### Finding a crystal of the required Young's modulus among crystals that contain aluminium

Runs with SevenNet-0 in SevenNet are made on 17 crystals that contain aluminium, one candidate at a time, to find one with a Young's modulus of 94.8 GPa to within 9.0 GPa.

The mean nearest-neighbour distance of each candidate is known from earlier calculations:

```
candidate,mean nearest-neighbour distance (Å)
Al2CuPSe2 (I-4m2),2.41
BaHfAl2O6 (P4/mmm),2.01
La3Al2FeO9 (P4/mmm),2.07
LaAl2BiO6 (P-3m1),1.98
AlGaIn2Sb4 (Cm),2.75
YSc2AlInN5 (C2/m),2.19
MnZnAl9W (P-6m2),2.62
Y3AlIn2N6 (P3m1),2.15
NbAlO4 (P2_1/c),1.90
LiAlSe2 (R3m),2.37
V2AlGaO6 (R3),1.93
AlNi (CsCl type),2.50
Ba2NbAlO6 (Fm-3m),2.17
MgZnAl4O8 (F-43m),1.94
ScAl2N3 (I-4m2),1.95
AlGa7SbP7 (Cm),2.39
ZrHfAl4C5 (R3m),2.09
```

Earlier results for crystals that contain aluminium show that those with a larger mean nearest-neighbour distance mostly have a lower Young's modulus, which guides the choice here.

A first run on ZrHfAl4C5 returns a Young's modulus of 256.6 GPa. That is too high, so a crystal with a larger mean nearest-neighbour distance is next: MnZnAl9W, whose mean nearest-neighbour distance is 2.62 Å. It gives 37.5 GPa. By a linear estimate the target sits at a mean nearest-neighbour distance of about 2.48 Å, so the next candidate is AlNi, with 2.50 Å, the nearest of those left. Result: 99.1 GPa. This crystal is the one sought, and the search ends.